Aim of this experiment: find the biaxial strain in the (11-20) plane that brings the mean nearest-neighbour distance of AlGa2As2P (P3m1) to 2.405 Å (tolerance 0.002 Å). Method: LDA, as implemented in CP2K 2026.2. Keep in mind that calculations are possible at -1.5, -0.75, 0, +0.75 and +1.5 % and at no other settings.

The starting point is -0.75 %, with a result of 2.378 Å.

Known from physics: stretching a crystal usually moves its atoms apart. With the current value too low, the search moves to 0 % and obtains 2.390 Å.

A straight line through the two latest points gives about +0.94 %. We run the nearest available setting, +0.75 %, and get 2.397 Å.

From a linear estimate through the two most recent runs, the target should lie at about +1.61 %. The next run is at +1.5 %, the nearest available setting, and gives 2.404 Å.

This lies within the tolerance around the target of 2.405 Å, so the search ends after four runs.

All of the runs discussed so far are gathered below, in the order in which they were made.

```
strain (%)  mean nearest-neighbour distance (Å)
-0.75                                     2.378
0                                         2.390
0.75                                      2.397
1.5                                       2.404
```